This section describes a search for the pressure that brings the lattice parameter a of CsInO2 (P6_3/mmc) to 3.451 Å, within 0.006 Å. All runs use MACE-MPA-0+D3(BJ) in MACE. Runs can be carried out at 0, 4, 8 and 16 GPa only.

The search begins at 16 GPa, where the result is 3.327 Å. At this stage the result is too low. It is known that pressure usually shortens the lattice parameters. The search therefore moves to 4 GPa, where the calculated value is 3.413 Å. A straight line through the last two runs reaches the target at about -1.3 GPa. The nearest available setting is 0 GPa, which gives 3.455 Å. The deviation from 3.451 Å is within the tolerance. The search is therefore complete after three runs.